Question: at what pressure does the mean nearest-neighbour distance of C (P6_3/mmc) reach 1.526 Å, within 0.001 Å? I answered this with PBEsol+D3 calculations in GPAW. The setting can only take the values 0, 2, 4, 6 and 8 GPa.

First run, at 0 GPa: 1.532 Å. Current result: too high. Pressure usually brings the atoms closer together, so the correction points one way, and 4 GPa is the next run. It gives 1.528 Å. From a linear estimate the target lies at about 6.0 GPa, so next is 6 GPa, the closest available. It gives 1.526 Å. That is within the tolerance of the target, so the search stops here after three runs.